## Matching a target Debye temperature within crystals of three elements

We search 15 crystals of three elements for a Debye temperature of 203.41 K, within 30.00 K, with one SevenNet-l3i5 calculation in SevenNet 0.13.0 per candidate. The known mean atomic mass of the candidates is as follows:

```json
[
  {"candidate": "RuBiO3", "structure": "R3m", "mean atomic mass (u)": 72},
  {"candidate": "ZrTeO4", "structure": "Cmmm", "mean atomic mass (u)": 47},
  {"candidate": "FeNiPt2", "structure": "Pmmm", "mean atomic mass (u)": 126},
  {"candidate": "SrHfO3", "structure": "cubic perovskite", "mean atomic mass (u)": 63},
  {"candidate": "ZnCuO2", "structure": "P3m1", "mean atomic mass (u)": 40},
  {"candidate": "Al2Cu2Pt", "structure": "R3m", "mean atomic mass (u)": 75},
  {"candidate": "CoRuSi4", "structure": "R-3m", "mean atomic mass (u)": 45},
  {"candidate": "Zr5AgSn3", "structure": "P6_3/mcm", "mean atomic mass (u)": 102},
  {"candidate": "Ca3La3Pb2", "structure": "R-3m", "mean atomic mass (u)": 119},
  {"candidate": "Nb3V3As2", "structure": "R32", "mean atomic mass (u)": 73},
  {"candidate": "Hf2CrN3", "structure": "P-3m1", "mean atomic mass (u)": 75},
  {"candidate": "Cu3Si4O12", "structure": "Im-3", "mean atomic mass (u)": 26},
  {"candidate": "Co3PdSi4", "structure": "R3", "mean atomic mass (u)": 49},
  {"candidate": "TiAl4C4", "structure": "P-3m1", "mean atomic mass (u)": 23},
  {"candidate": "Ag3Pd3Sn2", "structure": "Pmm2", "mean atomic mass (u)": 110}
]
```

Earlier results for crystals of three elements show that those with a higher mean atomic mass mostly have a lower Debye temperature, which guides the choice.

The first candidate, SrHfO3, gives 495.72 K. A higher mean atomic mass should lower the result, so Ag3Pd3Sn2 (110 u) is calculated next, giving 197.70 K. It is thus the crystal sought, identified after two runs.